**Finding the pressure that gives Tl3BiF6 (Fm-3m) the wanted density**

The question was which pressure brings the density of Tl3BiF6 (Fm-3m) to 6.982 g/cm³, give or take 0.020 g/cm³. I answered it with SevenNet-0 runs in SevenNet. The calculations can only be done at 0, 0.5, 1 and 2 GPa, so those are the values to pick from.

I started at 0 GPa. That gave 6.562 g/cm³. The value so far is too low. We know that pressure raises the density. So I tried 0.5 GPa next. It gives 6.678 g/cm³.

Drawing a straight line through the last two points gives about 1.81 GPa. The closest I could run was 2 GPa, which gave 6.993 g/cm³. This lies within the tolerance of the target. The search took three runs.